# Al3Cu4Ru3 (Pm): adjusting the pressure to reach a set lattice parameter c

Using VASP and PBEsol, we search for the pressure at which Al3Cu4Ru3 (Pm) reaches a lattice parameter c of 6.535 Å within 0.010 Å. Calculations are available only at the following settings: 0, 2.5, 5 and 10 GPa.

The first run, at 0 GPa, gives 6.590 Å.

The value so far is too high. Because pressure usually shortens the lattice parameters, the next setting should lie on the side this indicates, so we try 2.5 GPa. It gives 6.538 Å.

With this result inside the tolerance, the search ends after two runs.